# Picking out one of the crystals of four elements by its band gap

Out of 10 crystals of four elements, which one has a band gap of 1.47 eV within 0.07 eV? Candidates are calculated one at a time with PBE in GPAW 26.7.0 to answer this. These calculations start from structures that had already been relaxed with PBEsol. For all candidates the mean atomic mass is known in advance, as shown in the following table.

```
candidate    structure  mean atomic mass (u)
Zr3Hf2TiN4          Cm                  73.5
HfTiSi2O8         Imm2                  34.2
Sr2VInS6          Pmm2                  53.3
Ge2Bi2Te4Se         Cm                 128.1
Ta2Nb2CN2        I-4m2                  84.0
Mg2SiSnN4         Aem2                  31.4
CdSnPbTe3           Cm                 136.9
CaTi2PbO6        I-42m                  43.9
FeCu2WSb2         P4mm                 101.7
Zr2GaTlO6         Amm2                  55.3
```

For crystals of four elements, earlier results show that the band gap is mostly smaller where the mean atomic mass is higher, so the search follows that trend. First up is Ge2Bi2Te4Se, with a result of 0.33 eV. The value falls short, so the next choice is Ta2Nb2CN2, whose mean atomic mass of 84.0 u is lower. Its result is 0.00 eV. The result for Ta2Nb2CN2 moved away from the target, against the rule of thumb, so the mean atomic mass is evidently not all that matters. The search continues regardless. Being too low, this calls for a candidate with a mean atomic mass that is lower. Mg2SiSnN4, at 31.4 u, gives 1.50 eV. This is the one we were after, which ends the search after three runs.